**Adjusting strain along [1-100] under uniaxial stress to reach a set density for HfWC2 (R-3m)**

Objective: a density of 14.16 g/cm³ ± 0.01 g/cm³ for HfWC2 (R-3m), reached by adjusting the strain along [1-100] under uniaxial stress. Method: MACE-MPA-0, run in MACE 0.3.16. Calculations are restricted to the settings -2, -1, 0, +1 and +2 %.

The initial calculation is made at 0 % and returns 14.28 g/cm³. The result so far is too high, and stretching a crystal usually lowers its density. On that basis the search continues with +1 %, which returns 14.22 g/cm³. A straight line through the two latest points meets the target near +2.0 %, so +2 % is chosen. Result: 14.16 g/cm³. That meets the target of 14.16 g/cm³ within the set tolerance, so no further runs are needed.